Target density for SrCeO3 (P3m1): search over biaxial strain in the (0001) plane

For SrCeO3 (P3m1), the biaxial strain in the (0001) plane giving a density of 5.860 g/cm³ within 0.007 g/cm³ is located by calculations with r2SCAN in VASP 6.6.1. Calculations are available only at the following settings: 0, +0.8, +1.6 and +2.4 %.

The first run, at 0 %, gives 5.959 g/cm³. It is known that stretching a crystal usually lowers its density. As the value was too high, the search moved to +1.6 %, and the result was 5.880 g/cm³. The last step went in the right direction but not far enough. The next run, further on at +2.4 %, gives 5.846 g/cm³. The search ends without a match. The settings +1.6 % and +2.4 % are adjacent, and their results bracket the target of 5.860 g/cm³, yet both fall outside the tolerance. The closest result, 5.846 g/cm³, belongs to +2.4 %. A straight line between the two results meets the target at approximately +2.07 %.